Which crystal should we pick? The candidates are 14 crystals of space group Cmcm that contain sulfur. The goal is a formation energy of −0.8742 eV/atom, within 0.0700 eV/atom. We compute the formation energy of each candidate separately, with MACE-MPA-0 in MACE 0.3.16.

We already know the volume per atom of every candidate from earlier calculations. Here they are.

| candidate | volume per atom (Å³) |
|---|---|
| SrCuBiS3 | 23.429 |
| CaTe4S | 37.180 |
| BaFe2S3 | 20.444 |
| Ni3Se2S | 17.037 |
| Ga2Tl2Te3S | 31.297 |
| ScBiSO2 | 16.208 |
| Sn2PbSeS2 | 26.784 |
| BaZnSO | 20.236 |
| Li2SO4 | 10.299 |
| Na2SO4 | 13.178 |
| MgSO4 | 11.484 |
| SrCuSO | 19.306 |
| CsYHgS3 | 30.071 |
| CsLuCdS3 | 29.101 |

For crystals of space group Cmcm that contain sulfur, past results show a trend. When the volume per atom is larger, the formation energy is mostly higher as well. We let this guide the search.

Our first calculation is for SrCuSO. It gives −1.4128 eV/atom. Since the value is too low, a crystal with a larger volume per atom is chosen next. This is Sn2PbSeS2, with 26.784 Å³, and it gives −0.4573 eV/atom. Draw a straight line through the last two results. It puts the target at a volume per atom of about 23.521 Å³. Of the candidates left, SrCuBiS3 comes nearest, at 23.429 Å³. It gives −0.9001 eV/atom. We have found the crystal we were looking for. The search is over.